We have 11 crystals of two elements and want one with a band gap of 5.506 eV, within 0.200 eV. The band gap is calculated for one candidate at a time, with HSE06 using VASP. Before these calculations, the structures had been relaxed with another method, PBE.

For each candidate we already know the mean atomic mass, as the following table shows.

<table>
<tr><th>candidate</th><th>mean atomic mass (u)</th></tr>
<tr><td>InN (NiAs type)</td><td>64.41</td></tr>
<tr><td>CoSb3 (Im-3)</td><td>106.05</td></tr>
<tr><td>Ta2O5 (Pmm2)</td><td>63.13</td></tr>
<tr><td>Sc2O3 (P-3m1)</td><td>27.58</td></tr>
<tr><td>HfO2 (P2_1/c)</td><td>70.16</td></tr>
<tr><td>P2Te3 (Pnma)</td><td>88.95</td></tr>
<tr><td>SnO2 (P3_221)</td><td>50.24</td></tr>
<tr><td>Si3N4 (I-43d)</td><td>20.04</td></tr>
<tr><td>RuTe2 (Pa-3)</td><td>118.76</td></tr>
<tr><td>CaS (zinc blende)</td><td>36.07</td></tr>
<tr><td>WO3 (P4/ncc)</td><td>57.96</td></tr>
</table>

Since earlier results for crystals of two elements show that a higher mean atomic mass mostly goes with a smaller band gap, we can use the mean atomic mass to guide the choice. The first candidate is Sc2O3, with a band gap of 5.136 eV. That is too low, so the next candidate should have a lower mean atomic mass: Si3N4, at 20.04 u. It gives 5.478 eV. Since the result lies within the tolerance of the target, this is the crystal we were searching for.